Finding the isotropic strain that gives SiC (wurtzite) a chosen pressure

At which isotropic strain does the pressure of SiC (wurtzite) reach 24 GPa, within 1 GPa? This section answers the question with PBEsol calculations in the unnamed code. You may choose only among -3, -2.4, -1.8, -1.2 and -0.6 %, since no other settings can be run.

As a starting point, we take -2.4 %. The result is 19 GPa.
At this point the value is too low. It is known that compressing the lattice raises the pressure, so the search moves to -3 %. The result there is 24 GPa.
Since this is close enough to 24 GPa, the search is complete.